The question is: what pressure brings the volume per atom of TiAg (P4/nmm) to 15.868 Å³, to within 0.040 Å³? The calculations use PBEsol in VASP 6.6.1. The available settings are 0, 1.5, 3 and 6 GPa. Values between them cannot be run.

The first setting tried is 3 GPa, which gives 16.195 Å³. The next run uses 6 GPa and gives 15.856 Å³. This choice follows from two facts: the value so far is too high, and pressure lowers the volume per atom. No further runs are needed, because this value is within the tolerance. In total, the search took two runs.